## Exercise: choosing among films with (11-20) faces by ionisation energy

Task: search 9 films with (11-20) faces for an ionisation energy of 4.523 eV within 0.060 eV, running PBE in CP2K for one candidate at a time. All crystal structures had first been relaxed with PBEsol. From earlier calculations, the candidates have the following values of band gap.

| candidate | crystal structure | film | band gap (eV) |
|---|---|---|---|
| AlBP2(11-20) | P3m1 | 10.5 Å | 0.756 |
| SiGe2(11-20) | P3m1 | 7.9 Å, H-capped | 1.220 |
| Si2Ge5C(11-20) | P3m1 | 3.8 Å | 0.640 |
| Sc3AlN4(11-20) | R-3m | 7.8 Å | 0.211 |
| Si2GeSn(11-20) | P3m1 | 6.1 Å, H-capped | 1.956 |
| La2MgTiO6(11-20) | R-3 | 8.4 Å | 3.146 |
| BN(11-20) | wurtzite | 7.6 Å | 3.991 |
| Ge2SnTe2Se(11-20) | P3m1 | 8.3 Å | 0.663 |
| CsKBr2(11-20) | – | 7 Å, Cs at the surface | 3.792 |

Guide: in earlier results for films with (11-20) faces, the ionisation energy is mostly higher where the band gap is larger.

1. The search begins with Sc3AlN4(11-20), giving 3.326 eV.
2. The result is below the target, so we move to a larger band gap and take Si2GeSn(11-20), at 1.956 eV. Result: 4.837 eV.
3. The last two results, on a straight line, meet the target at a band gap of about 1.593 eV. Nearest among those left: SiGe2(11-20), 1.220 eV, giving 4.524 eV.

Its value matches 4.523 eV within the tolerance, so this is the crystal looked for.